Here 17 crystals of space group P4/mmm are screened for a maximum zone-centre phonon frequency without LO shift of 865.4 cm⁻¹, with a tolerance of 30.0 cm⁻¹, by calculating one candidate after the other with SevenNet-l3i5 in SevenNet. The candidates and their volumes per atom, as obtained in earlier calculations, are as follows:

```
candidate   volume per atom (Å³)
Fe7Pd6Pt                    14.1
NaLaTa2O7                   15.3
CsLaP2O7                    12.5
KScHf2O6                    13.5
Ca2ScNbO6                   13.3
NaBi                        29.1
BaSrTi2Se6                  25.9
Ba2HfMnO6                   13.8
ZnCd2Pt                     18.3
Y6SnPb                      28.8
CsZr2BiO6                   15.0
KScSn2O6                    13.2
GePbSeS                     25.5
TaCo2Ir                     13.3
Ba3TaRu2O9                  13.7
Hf2SnPb3O9                  14.2
CsKSn2Cl6                   35.1
```

Since earlier results for crystals of space group P4/mmm show that a larger volume per atom mostly comes with a lower maximum zone-centre phonon frequency without LO shift, that relation is used to decide which candidate to try.

1. Starting with BaSrTi2Se6, the calculation gives 240.8 cm⁻¹.
2. The result is too low, so a crystal whose volume per atom is smaller comes next. That is CsLaP2O7 (12.5 Å³), which gives 1139.9 cm⁻¹.
3. Following a linear estimate based on the last two results, a volume per atom near 16.6 Å³ should hit the target. Among the candidates left, NaLaTa2O7 (15.3 Å³) is nearest and gives 876.4 cm⁻¹.

This is the crystal we were looking for, so the search stops here.